Among 10 crystals of space group I-4m2, we look for one whose band gap equals 4.3 eV, within 0.2 eV, calculating one candidate after another with RPBE in VASP. Earlier calculations provide the following values of the formation energy for the candidates.

```
candidate,formation energy (eV/atom)
ZrHf2TaN4,-1.3447
Na2LaLuO4,-2.6239
ZrHfGe2O8,-2.3584
Hf2TiNbN4,-1.3475
ZrHfSi2O8,-2.9856
ZrHf2NbN4,-1.3881
ZrHf2TiN4,-1.5436
YVSi2O8,-2.3970
VGaSi2O8,-1.9786
Hf2TiTaN4,-1.3407
```

The search draws on earlier results for crystals of space group I-4m2, which show that a higher formation energy mostly comes with a smaller band gap.

1. A calculation on YVSi2O8 opens the search and returns 0.7 eV.
2. This is too low, so the next candidate has a lower formation energy: ZrHfSi2O8, at -2.9856 eV/atom. It gives 4.6 eV.
3. The result lies above the target. We move to a higher formation energy and take Na2LaLuO4 (-2.6239 eV/atom), which yields 3.5 eV.

The search ends here without a match. The results so far and the search rule place the wanted crystal at formation energy between -2.9856 eV/atom and -2.6239 eV/atom, but none of the untried candidates falls in that range. The closest result is that of ZrHfSi2O8, at 4.6 eV.